Which of the crystals that contain silicon has the density we are after?

Which of 14 crystals that contain silicon has a density of 3.790 g/cm³, within 0.400 g/cm³? We calculate the density with r2SCAN in GPAW 26.7.0, one candidate at a time. Before starting, here is the mean atomic mass of every candidate:

\begin{tabular}{lrr}
\hline
candidate & structure & mean atomic mass (u) \\
\hline
Si11GeN16 & P1 & 22 \\
CoPtSi & P6\_3/mmc & 94 \\
Ba2SrSi6N2O12 & P3 & 33 \\
TiWSi2Ge2 & C2 & 72 \\
Ni2PtSi6 & I4/mmm & 53 \\
Pd6SiGe2 & P-6 & 90 \\
SiGe & I2\_12\_12\_1 & 50 \\
HfTiNb2Si4 & Pm & 66 \\
ZrHfTi2Si4Ge4 & P2 & 64 \\
OsSi & CsCl type & 109 \\
Pt2Si & P6\_3/mmc & 139 \\
ZrHfTi2Si4Ge4 & C222 & 64 \\
Zr2W3Si4 & C2/m & 94 \\
ZrWSi2 & Pmmm & 83 \\
\hline
\end{tabular}

For crystals that contain silicon, a higher mean atomic mass mostly goes with a higher density, according to earlier results. This helps us decide which candidate to try.

1. First we calculate TiWSi2Ge2 and obtain 8.181 g/cm³.
2. Too high. Next is Ba2SrSi6N2O12, whose mean atomic mass is lower, at 33 u. Its result is 3.996 g/cm³.

That meets the target of 3.790 g/cm³ within the tolerance, so this is the crystal we wanted.